For HfSn3O8 (Pmmm), the pressure is sought at which the band gap comes to 0.93 eV (within 0.01 eV). The runs use PBEsol in VASP 6.6.1. Only the settings 0, 1.5, 3, 4.5 and 6 GPa are available for runs.

The first run, at 0 GPa, gives 0.89 eV.

An extreme setting was tried first, and its value is too low. The search therefore moves to the remaining side, starting with 3 GPa, which yields 0.99 eV.

Drawing a straight line through the last two results puts the target near 1.2 GPa. The run at 1.5 GPa, the nearest setting, gives 0.94 eV.

This matches the target of 0.93 eV within the tolerance, so the search ends after three runs.